Which of 10 crystals that contain tellurium gives a longitudinal speed of sound of 3.536 km/s? We accept results within 0.050 km/s. Calculations use PET-OMat-S in UPET 0.3.1, one candidate at a time. We list the mean atomic mass of each candidate, which is already known.

| candidate | mean atomic mass (u) |
|---|---|
| Mg5CdTe5Se (P31m) | 79 |
| Hg5TeS4 (I-4m2) | 126 |
| Mg4Cd4Te5Se3 (Pm) | 89 |
| ZnSnTe2 (R-3m) | 110 |
| Sn2Pb2TeSe2S (Pmmm) | 121 |
| Mg3Te2Se (Immm) | 68 |
| LiInTe2 (R3m) | 94 |
| Zn5Cd2Te6S (R3m) | 96 |
| HfPdTe4 (P-3m1) | 133 |
| MgCd4Te4Se (R3m) | 106 |

The choice is guided by earlier results for crystals that contain tellurium. They show that a higher mean atomic mass mostly comes with a lower longitudinal speed of sound.

Candidate 1 is ZnSnTe2. It gives 3.143 km/s. Since the value is too low, we look for a lower mean atomic mass. LiInTe2 has 94 u. It gives 2.328 km/s. The result for LiInTe2 does not follow the trend. The mean atomic mass is not the only thing that counts. Since the value is too low, we look for a lower mean atomic mass. Mg3Te2Se has 68 u. It gives 4.545 km/s. Drawing a straight line through the last two results gives a mean atomic mass of about 80 u. We pick Mg5CdTe5Se, whose mean atomic mass of 79 u is closest. It gives 3.691 km/s. The result is above the target. The next candidate should have a higher mean atomic mass. We take Mg4Cd4Te5Se3, whose mean atomic mass is 89 u, and get 3.508 km/s. This crystal meets the target of 3.536 km/s within the tolerance. We stop here, after five runs.